### A crystal with a given shear modulus among crystals that contain arsenic

We look among 16 crystals that contain arsenic for a shear modulus of 35.34 GPa within 0.80 GPa, calculating one candidate after another with PBE+D4 in CP2K 2026.2. The table lists the mean nearest-neighbour distance of every candidate, as known from earlier calculations.

```json
[
  {"candidate": "Al3InSb2As2", "structure": "Amm2", "mean nearest-neighbour distance (Å)": 2.56},
  {"candidate": "As2Te2Se", "structure": "R3m", "mean nearest-neighbour distance (Å)": 2.78},
  {"candidate": "LaAs", "structure": "rock salt", "mean nearest-neighbour distance (Å)": 3.07},
  {"candidate": "Al2SbAs", "structure": "P-4m2", "mean nearest-neighbour distance (Å)": 2.53},
  {"candidate": "Al2GaAs3", "structure": "P3m1", "mean nearest-neighbour distance (Å)": 2.46},
  {"candidate": "Al2AsP", "structure": "R3m", "mean nearest-neighbour distance (Å)": 2.39},
  {"candidate": "Al3AsP2", "structure": "I-4m2", "mean nearest-neighbour distance (Å)": 2.38},
  {"candidate": "Al3AsP2", "structure": "Imm2", "mean nearest-neighbour distance (Å)": 2.38},
  {"candidate": "As2Se3", "structure": "C2/m", "mean nearest-neighbour distance (Å)": 2.55},
  {"candidate": "Al3SbAs2", "structure": "I-4m2", "mean nearest-neighbour distance (Å)": 2.50},
  {"candidate": "AlBBiAs", "structure": "P3m1", "mean nearest-neighbour distance (Å)": 2.26},
  {"candidate": "Al2SbAs", "structure": "P3m1", "mean nearest-neighbour distance (Å)": 2.52},
  {"candidate": "Al3BSb2As2", "structure": "Amm2", "mean nearest-neighbour distance (Å)": 2.37},
  {"candidate": "In3AsP2", "structure": "Imm2", "mean nearest-neighbour distance (Å)": 2.57},
  {"candidate": "In3SbAsP", "structure": "Cm", "mean nearest-neighbour distance (Å)": 2.62},
  {"candidate": "AlIn2AsP2", "structure": "P3m1", "mean nearest-neighbour distance (Å)": 2.50}
]
```

Guide: for crystals that contain arsenic, earlier results show a lower shear modulus mostly where the mean nearest-neighbour distance is larger.

In3AsP2 comes first and yields 29.12 GPa.

Too low, hence Al3AsP2 (I-4m2), with mean nearest-neighbour distance 2.38 Å, which is smaller. It gives 46.12 GPa.

The result is too high. Al3InSb2As2, with the larger mean nearest-neighbour distance of 2.56 Å, follows and gives 30.95 GPa.

Below the target, so a smaller mean nearest-neighbour distance is needed: Al3SbAs2, at 2.50 Å, gives 36.60 GPa.

Above the target, so a larger mean nearest-neighbour distance is needed: Al2SbAs (P-4m2), at 2.53 Å, gives 35.14 GPa.

This is the crystal sought. The search took five runs.